Finding a suitable band gap among crystals that contain magnesium

I wanted to find out which of 12 crystals that contain magnesium had a band gap of 5.838 eV, within 0.200 eV. The candidates were calculated one at a time with PBE0 in VASP. The atomic positions and cell shapes came from an earlier relaxation with PBE+D3(BJ). Before the search began, the mean atomic mass of each candidate was known. It is given below.

```
candidate	mean atomic mass (u)
Mg2CdCl6 (P-31m)	42
Mg2Zn2Br3Cl5 (P1)	50
Mg3H4O5 (P-3m1)	13
Mg2SbBr (R3m)	63
Mg2CdHgI8 (Pm)	115
MgZnCl4 (C2/m)	39
MgZnBr4 (C2/m)	68
MgCl2 (CdI2 type)	32
MgCd2Cl6 (P-31m)	51
MgF2 (rutile)	21
Mg2PBr (R3m)	40
Mg2ZnCdCl8 (P-1)	42
```

Among crystals that contain magnesium, a higher mean atomic mass had mostly come with a smaller band gap in earlier results, so this trend was followed when picking candidates.

First, Mg2CdCl6 was calculated, giving a band gap of 6.417 eV. To bring the value down, a candidate with a higher mean atomic mass was needed. The choice was Mg2Zn2Br3Cl5, at 50 u, and its result was 5.800 eV. Since this was close enough to 5.838 eV, this crystal was the one looked for and the search ended after two runs.